## Adjusting biaxial strain in the (001) plane to reach a chosen maximum atomic spin moment in Cr2FeSe2S2 (C2/m)

Goal for Cr2FeSe2S2 (C2/m): find the biaxial strain in the (001) plane that gives a maximum atomic spin moment of 2.916 μB, to within 0.006 μB. Runs are done in GPAW at the PBE level. The available settings are -1.6, -0.8, 0, +0.8 and +1.6 %, and no others can be run.

First run at 0 %: 2.992 μB. Too high so far, and one run does not show which way to go. A second run at −0.8 % gives 2.958 μB.

Straight-line estimate: −1.79 %. The run at −1.6 %, nearest to it, yields 2.913 μB. That is within the tolerance of the target, so the search stops here.